**Matching a required electron affinity within films with (110) faces**

Which of 10 films with (110) faces has an electron affinity of 1.600 eV, within 0.080 eV? The electron affinity is calculated with PBEsol in GPAW 26.7.0, one candidate at a time. The table below lists the candidates together with their band gap, as obtained in earlier calculations.

| candidate | crystal structure | film | band gap (eV) |
|---|---|---|---|
| CaSe(110) | rock salt | 10.4 Å | 1.623 |
| BN(110) | zinc blende | 3.8 Å | 0.404 |
| Ge2Sb2Te5(110) | P-1 | 10.1 Å | 0.236 |
| TlCuSe2(110) | I-42d | 4.1 Å | 0.264 |
| ZnS(110) | zinc blende | 17.1 Å | 2.260 |
| GeSnTeSe(110) | P4mm | 5.9 Å | 0.784 |
| HgS(110) | zinc blende | 6.3 Å | 0.881 |
| GaP(110) | zinc blende | 3.9 Å | 1.808 |
| Ge3Sn(110) | C2/m | 4.0 Å, H-capped | 2.195 |
| RbBr(110) | CsCl type | 11.5 Å | 3.705 |

Earlier results for films with (110) faces show that a larger band gap mostly goes with a smaller electron affinity. This is used to guide the choice of candidates. The first candidate is ZnS(110), and its electron affinity comes out as 3.776 eV. Since the result is too high, a larger band gap is required. The candidate RbBr(110) (3.705 eV) gives 1.557 eV. The target, 1.600 eV, is met by this crystal, which is therefore the one sought.